The share of S replaced by O at which W3MoS8 (Imm2) reaches a given maximum zone-centre vibration frequency

We look for the share of S replaced by O that brings the maximum zone-centre vibration frequency of W3MoS8 (Imm2) to 629 cm⁻¹. A deviation of 9 cm⁻¹ is allowed. The method is PET-MAD-S 1.6+D3(BJ), in UPET 0.3.1. The available settings are 25, 50, 75 and 100 %, and no others.

The calculation at 75 % comes first. It gives 725 cm⁻¹. Too high. One point cannot show the direction. We try 25 % and get 572 cm⁻¹.

A linear estimate from the last two runs gives about 44 %. The closest setting we can use is 50 %. The result is 634 cm⁻¹. This meets the target 629 cm⁻¹. No further runs are needed.